The task is to find, among 17 crystals that contain zinc, one with a minimum direct gap of 3.99 eV, give or take 0.10 eV. Each candidate is calculated in turn with TASK in GPAW. The atomic positions and cells come from an earlier relaxation with PBE.

For every candidate, the mean atomic mass is already known:

\begin{tabular}{lrr}
\hline
candidate & structure & mean atomic mass (u) \\
\hline
ZnTe & wurtzite & 96.5 \\
ZnGa2O4 & spinel & 38.4 \\
MgZnCdO3 & Imm2 & 41.7 \\
ZnHgTeSe & R3m & 118.1 \\
ZnAl2O4 & spinel & 26.2 \\
Zn2SeS & P3m1 & 60.4 \\
Zn6Te2SeS3 & P3m1 & 68.6 \\
ZnIn2O4 & spinel & 51.3 \\
Zn4TeSe2S & Pm & 72.4 \\
ZnCdTeSe & R3m & 96.1 \\
ZnCdTe2 & P-4m2 & 108.2 \\
ZnSe & zinc blende & 72.2 \\
ZnHgSe2 & P6\_3mc & 106.0 \\
ZnCdO2 & P3m1 & 52.4 \\
Zn3CdSe4 & P3m1 & 78.1 \\
Zn3CdO4 & Cm & 46.6 \\
ZnCdSe2 & P3m1 & 83.9 \\
\hline
\end{tabular}

Earlier results for crystals that contain zinc show a pattern. Those with a higher mean atomic mass mostly have a smaller minimum direct gap. That helps steer the search.

1. We start with Zn6Te2SeS3. The calculation gives 1.55 eV.
2. The result falls short. We turn to a crystal with a lower mean atomic mass: ZnAl2O4, at 26.2 u. Its result is 5.68 eV.
3. Following a straight line through the last two points leads to a mean atomic mass of about 43.6 u. Among the remaining crystals, MgZnCdO3 is closest, at 41.7 u. It yields 1.98 eV.
4. The last two results define a straight line. It reaches the target at a mean atomic mass of roughly 33.3 u. ZnGa2O4, at 38.4 u, is the nearest candidate left, and it gives 3.96 eV.

The result falls within the tolerance. This is the crystal the search set out to find.